To find the biaxial strain in the (100) plane that brings the mean nearest-neighbour distance of Ni4SiGe3 (Pm) to 2.313 Å (tolerance 0.001 Å), we ran a series of PBEsol calculations in VASP. Only the settings 0, +1, +2 and +3 % are accessible in the present set of runs.

Starting from +2 %, we obtain 2.317 Å.

At this stage the result was too high. It is known that stretching a crystal usually moves its atoms apart, so +1 % was chosen next, giving 2.313 Å.

The result agrees with the target of 2.313 Å within the tolerance, so the search stopped here.